The task is to pick out, from 11 crystals of four elements, one with an effective hole mass of 0.5 mₑ within 0.1 mₑ. The candidates are calculated singly with optB86b-vdW in VASP. Before these calculations, we relaxed all structures with PBE. Earlier calculations already give the minimum direct gap of each candidate, listed below.

| candidate | structure | minimum direct gap (eV) |
|---|---|---|
| BaMgTeS | R3m | 1.781 |
| HfZn2GeO6 | R3 | 2.834 |
| Pb4Te2SeS | Pmm2 | 0.470 |
| BaTi2SnO6 | I4mm | 2.365 |
| BaMgTeSe | R3m | 1.691 |
| ScTaSi2O8 | I-4m2 | 3.811 |
| Al4SbAs2P | Cm | 0.996 |
| HfTi2Pb3O9 | P-3m1 | 2.279 |
| Li2HfWS6 | R3 | 0.793 |
| Li2TaNbS6 | R3 | 0.936 |
| Pb2BrClF2 | P4mm | 2.965 |

Earlier results for crystals of four elements show that those with a larger minimum direct gap mostly have a larger effective hole mass. We use this to guide the choice.

1. The search opens with BaMgTeSe. Its effective hole mass is 0.3 mₑ.
2. To bring the value up to the target, we chose a crystal with a larger minimum direct gap, namely BaMgTeS at 1.781 eV. The result is 0.5 mₑ.

The target of 0.5 mₑ is met by BaMgTeS, at 0.5 mₑ, and we stop there after two runs.